# Effect of biaxial strain in the (001) plane on the volume per atom of Sr2BiAsO6 (I4/m), with a target value in view

Question: what biaxial strain in the (001) plane gives Sr2BiAsO6 (I4/m) a volume per atom of 13.290 Å³, within 0.040 Å³? The runs below use PET-OMat-S+D3(BJ) as implemented in UPET 0.3.1. Available settings: -4.5, -3, -1.5 and 0 %. Calculations at other settings are not possible.

The first run, at 0 %, gives 13.795 Å³.

The value so far is too high. Since stretching a crystal usually gives it more volume, I moved to −3 %, which gives 13.263 Å³. The value is close enough to 13.290 Å³, so I end the search after two runs.